A minimum optical phonon frequency of 66.9 cm⁻¹, within 6.0 cm⁻¹, is wanted from one of 12 crystals of space group P-42m. Calculations with PET-OMAD-S in UPET 0.3.1 test the candidates one after another. The table below shows the bulk modulus of each candidate, as found in earlier calculations.

| candidate | bulk modulus (GPa) |
|---|---|
| TaNbCu6S8 | 42.4 |
| Al6GaBSb8 | 54.7 |
| AlGaIn2As4 | 59.0 |
| Al6GaBN8 | 208.5 |
| Al4SbAsN2 | 101.0 |
| Y6AlInN8 | 122.1 |
| Al6GaBP8 | 88.6 |
| Li2HgI4 | 11.2 |
| B4AsPN2 | 210.9 |
| Al6GaBAs8 | 72.2 |
| Ag2HgI4 | 12.9 |
| TaNbCu6Se8 | 36.1 |

A guide for crystals of space group P-42m: when the bulk modulus is higher, the minimum optical phonon frequency is mostly higher. Earlier results show this.

First comes Al6GaBN8, with a result of 188.7 cm⁻¹.

We need to come down, so we choose Al4SbAsN2, whose bulk modulus is lower, at 101.0 GPa. This gives 108.4 cm⁻¹.

With a straight line through the last two results, we expect the target near a bulk modulus of 45.4 GPa. We take TaNbCu6S8 (42.4 GPa) and get 43.9 cm⁻¹.

The last two results, joined by a straight line, point to a bulk modulus of about 63.3 GPa. Nearest among the remaining crystals is AlGaIn2As4, with 59.0 GPa. Its result is 42.1 cm⁻¹.

AlGaIn2As4 breaks the rule, since its result moved away from the target. The bulk modulus alone does not decide. We continue. Since the value is too low, the next candidate has a higher bulk modulus. That is Al6GaBP8, with 88.6 GPa. Its result is 96.5 cm⁻¹.

A straight line through the last two results puts the target at a bulk modulus of about 72.5 GPa. The closest remaining candidate is Al6GaBAs8, at 72.2 GPa. It gives 70.7 cm⁻¹.

That matches the target of 66.9 cm⁻¹. The search ends here.